This section determines the biaxial strain in the (001) plane at which the minimum direct gap of Ta2O5 (C2/c) reaches 3.456 eV, within 0.010 eV. The question is answered by calculations with PBEsol in CP2K. The calculations rest on crystal structures obtained beforehand by relaxation with r2SCAN. The set of permitted settings comprises -1.2, 0, +1.2 and +2.4 % and nothing beyond these.

The first run, at +2.4 %, gives 3.188 eV.

The search began at the edge of the range of settings, where the computed value proved too low. All remaining candidates lie on a single side, and among them 0 % is examined next, with a result of 3.387 eV.

The last two runs, joined by a straight line, indicate the target at roughly -0.8 %. The closest setting that can be used is -1.2 %, where the result is 3.462 eV.

The result is therefore close enough to the target of 3.456 eV, and the search ends after three runs.